## Determination of the pressure at which Al2Au2C3 (R3m) attains a prescribed mean nearest-neighbour distance

It is asked at which pressure the mean nearest-neighbour distance of Al2Au2C3 (R3m) reaches 1.9891 Å, within 0.0007 Å. The question is answered by calculations with LDA in SIESTA 5.4.2. The settings open to calculation are restricted to 0, 1.5, 3 and 4.5 GPa.

At 3 GPa, the first run yields 1.9793 Å. The value obtained so far is too low. Since pressure usually brings the atoms closer together, the next run is made at 1.5 GPa, which gives 1.9843 Å.

A linear estimate from the last two runs places the target at about 0.1 GPa. The run is therefore made at 0 GPa, the nearest available setting, and yields 1.9894 Å. Since this falls within the tolerance, the search is complete, three runs having been made.